Finding a target minimum direct gap among crystals of four elements

Which of 12 crystals of four elements has a minimum direct gap of 1.5 eV, within 0.1 eV? The minimum direct gap is calculated with PBEsol in Quantum ESPRESSO 7.5, one candidate at a time.

For each candidate, the mean nearest-neighbour distance is known from earlier work. The table collects these results.

<table>
<tr><th>candidate</th><th>structure</th><th>mean nearest-neighbour distance (Å)</th></tr>
<tr><td>BaSrZnP2</td><td>Cmc2_1</td><td>2.7157</td></tr>
<tr><td>YCuSO</td><td>P-6m2</td><td>2.1366</td></tr>
<tr><td>Al2CuAuSe4</td><td>I-4</td><td>2.4223</td></tr>
<tr><td>PbHBrO</td><td>Pnma</td><td>1.7736</td></tr>
<tr><td>LaCN2Cl</td><td>P2_1/m</td><td>1.8444</td></tr>
<tr><td>Mg3TeSeS</td><td>P3m1</td><td>2.5448</td></tr>
<tr><td>NaLaTi2O6</td><td>Fm-3m</td><td>2.0897</td></tr>
<tr><td>La3YAl4O12</td><td>Im-3m</td><td>2.0303</td></tr>
<tr><td>MgZnTeSe</td><td>R3m</td><td>2.5242</td></tr>
<tr><td>HfSi3Ge2N8</td><td>Pm</td><td>1.7795</td></tr>
<tr><td>Y2Sc2AlN5</td><td>Cm</td><td>2.1461</td></tr>
<tr><td>MgCd4Te3Se2</td><td>I-4m2</td><td>2.7121</td></tr>
</table>

Earlier results for crystals of four elements show that those with a larger mean nearest-neighbour distance mostly have a smaller minimum direct gap. This guides the choice of candidate.

We start with Al2CuAuSe4. The calculated minimum direct gap is 0.5 eV. The result is too low. We turn to a smaller mean nearest-neighbour distance and choose YCuSO (2.1366 Å). It yields 1.5 eV. This is the crystal that was sought.